Finding the biaxial strain in the (001) plane that gives Ni2SiGe (Pmc2_1) a chosen density

For Ni2SiGe (Pmc2_1), the biaxial strain in the (001) plane is to be found at which the density comes to 7.059 g/cm³ ± 0.010 g/cm³. Each setting is calculated with PBEsol in VASP. Within this protocol, a run can be made at each of -1.2, 0, +1.2 and +2.4 %, and at no setting outside this list.

Run 1 is made at 0 %. It gives 7.262 g/cm³.

So far the result is too high. It is known that stretching a crystal usually lowers its density. The search therefore continues with +1.2 %, and the calculation returns 7.164 g/cm³.

A linear estimate from the last two points puts the target near +2.5 %, so the run is made at +2.4 %, the closest setting available, and gives 7.066 g/cm³.

This value satisfies the tolerance, so the protocol stops at this point.